At what share of Mo replaced by Ag does the lattice parameter c of MoP2 (Cmc2_1) reach 5.154 Å, to within 0.008 Å? We answer this with calculations using r2SCAN in VASP. The choice is restricted to 0, 8.33, 12.5 and 25 %, since these are the only settings at which a run can be made.

The search opens with a run at 0 %, which gives 4.999 Å. Starting at an end of the range gave a value that was too low. That leaves a single direction to search in, and the next choice is 8.33 %. It yields 5.032 Å. Right direction, not far enough. At 12.5 %, one step further, the result is 5.046 Å. The result has moved towards the target without reaching it, so we go further, to 25 %, and find 5.149 Å. That is close enough to the target of 5.154 Å, so we stop.